I wanted to find which of 15 films that contain strontium has an ionisation energy of 5.014 eV, within 0.200 eV, calculating the ionisation energy for one candidate at a time with HSE06 in VASP. Structural relaxation was done separately, with PBEsol, before these runs. The table below gives the band gap of each candidate, taken from earlier calculations.

```
candidate           crystal structure                     film  band gap (eV)
BaSrTiO4(100)                    I4mm                    9.8 Å          3.174
SrZnAsF(100)                        –   8 Å, As at the surface          1.755
SrCaH4(010)                         –   14 Å, H at the surface          3.503
Sr2Ca2H7Cl(010)                     –  14 Å, Cl at the surface          4.217
Sr3Cl2F4(111)                       –  10 Å, Cl at the surface          6.918
Sr2BrCl3(010)                       –  13 Å, Br at the surface          5.760
Sr2Cd3O5(001)                       –  12 Å, Sr at the surface          1.837
SrCeO3(11-20)                    P3m1                    5.7 Å          3.672
SrCa2O3(001)                        –  14 Å, Sr at the surface          2.821
SrMg4PbC2O2(11-20)                  –   8 Å, Pb at the surface          1.123
SrPbTe2(110)                        –   9 Å, Pb at the surface          1.216
SrCd2SbP(11-20)                     –    9 Å, P at the surface          1.143
Sr2PbSe3(001)                       –   9 Å, Sr at the surface          1.812
SrMg2Bi2(11-20)                 P-3m1                    9.6 Å          1.173
SrO(110)                    rock salt                    3.6 Å          2.802
```

Among films that contain strontium, earlier results indicate that a larger band gap usually comes with a higher ionisation energy. This tells me which candidate to try.

I began with Sr2BrCl3(010), whose ionisation energy I calculated as 8.030 eV. The result is above the target. Next came SrO(110), with a smaller band gap of 2.802 eV, which gave 4.036 eV. A straight line through the last two results puts the target at a band gap of about 3.526 eV. Of the remaining candidates, SrCaH4(010) comes nearest (3.503 eV), and it gave 4.502 eV. From a straight line through the last two results, the target lies at a band gap of about 4.273 eV. The run for Sr2Ca2H7Cl(010), the nearest remaining candidate at 4.217 eV, gave 6.098 eV. The two latest results, joined by a straight line, point to a band gap of roughly 3.732 eV. I chose SrCeO3(11-20), whose band gap of 3.672 eV is closest, and got 5.086 eV. With this result inside the tolerance, I have found the crystal, after five runs.